The question is which of 9 crystals that contain silicon has a density of 2.8 g/cm³, within 0.1 g/cm³. I calculate the density with PBE in VASP, one candidate at a time. The table below lists the mean atomic mass of each candidate, which is already known.

```
candidate  structure  mean atomic mass (u)
Zr3SiO        P4/mmm                    64
HfTi2Si2       P-3m1                    66
Si3F4         P6/mmm                    23
V2SiN2         P-6m2                    32
Nd3Si2I         Cmmm                   103
MgSi3N2         Fmmm                    23
AlSi5         P6/mmm                    28
CoSi           P2_13                    44
HfSi5          F-43m                    53
```

Earlier results for crystals that contain silicon show that those with a higher mean atomic mass mostly have a higher density, and I use that to guide the choice. For HfTi2Si2, the first candidate, the density comes out at 6.0 g/cm³. Too high, so I move to a lower mean atomic mass. Si3F4 has 23 u and comes out at 2.8 g/cm³. It falls within the tolerance, so this crystal is the one, found after two runs.